Finding the biaxial strain in its plane that gives Sn2TeS (single layer) a chosen minimum direct gap

Using PBE in GPAW, I searched for the biaxial strain in its plane at which Sn2TeS (single layer) has a minimum direct gap of 0.87 eV, with a tolerance of 0.01 eV. The calculations were limited to the settings 0, +1, +2 and +4 %. Any answer therefore refers to one of these values rather than to a point in between.

The first run, at 0 %, gives 0.67 eV. The first run used the setting at one end of the available range, and the value it gave was too low. This meant that only the settings on one side of it were left to try, so the next run used +2 %, which gave 0.78 eV. A straight line through the last two runs reaches the target at about +3.6 %. The nearest available setting is +4 %, which gives 0.87 eV. This is close enough to 0.87 eV to meet the tolerance, and so the search ended.

The following table brings together all of the runs, listed in the order they were completed.

| strain (%) | minimum direct gap (eV) |
|---|---|
| 0 | 0.67 |
| 2 | 0.78 |
| 4 | 0.87 |